We look for the biaxial strain in the (11-20) plane at which the band gap of Al4C3 (R-3m) equals 1.20 eV, allowing a tolerance of 0.02 eV. The answer comes from calculations with PBE in FLEUR MaX-R8.1. All structures were first relaxed with PBEsol. Only then were the listed properties calculated, with a different method. The runs were limited to 0, +1.5, +3 and +4.5 %, and any answer has to be chosen from among these settings.

The first run, at 0 %, gives 1.33 eV.

The search began at one boundary of the settings, where the value proved too high. Moving to the only side left, it tries +1.5 % and finds 1.19 eV.

This is within the tolerance, so the search ends here.

If one interpolates between the calculated points, 1.20 eV itself would be reached near +1.39 %.